### Which of the hafnium vacancies reaches the wanted defect formation energy

The goal is to find, among 11 hafnium vacancies, one with a defect formation energy of 2.551 eV ± 0.600 eV. Each candidate is calculated with PBE in GPAW 26.7.0.

The outward shift of the neighbours of each candidate is known from earlier calculations:

```
candidate  crystal structure                                                                 defect  mean outward shift of neighbours (Å)
HfO2                       –                                    Hf vacancy, sheet, cell of 35 atoms                                  0.21
Hf2S                P6_3/mmc                                           Hf vacancy, cell of 23 atoms                                  0.00
HfMoC                   Pnma                                           Hf vacancy, cell of 23 atoms                                 -0.02
Hf3GeO8                P-43m                                           Hf vacancy, cell of 23 atoms                                  0.14
Hf3TeS5                    –                      Hf vacancy (6-fold site), sheet, cell of 26 atoms                                  0.32
HfC                   P6_3mc                             Hf vacancy (site 1 of 2), cell of 31 atoms                                  0.15
Hf3TiC4                 R-3m                             Hf vacancy (site 2 of 2), cell of 31 atoms                                  0.08
Hf2Ge                 I4/mcm                                           Hf vacancy, cell of 23 atoms                                 -0.01
HfSnTe4                  I-4  Hf vacancy, −1.2% biaxial strain in the (001) plane, cell of 29 atoms                                 -0.75
ZrHf3O8                I-42m                             Hf vacancy (site 2 of 2), cell of 23 atoms                                  0.13
HfTiC2                  R-3m                                           Hf vacancy, cell of 27 atoms                                  0.07
```

Previous results for hafnium vacancies show outward shift of the neighbours and defect formation energy rising together in most cases, with a larger outward shift of the neighbours usually paired with a higher defect formation energy. This guides the selection.

First, the Hf vacancy in ZrHf3O8 is calculated, giving a defect formation energy of 16.010 eV. Too high. The next candidate, the Hf vacancy in HfSnTe4, has a smaller outward shift of the neighbours of -0.75 Å and gives 2.091 eV. The search therefore ends here, with this crystal as the one sought.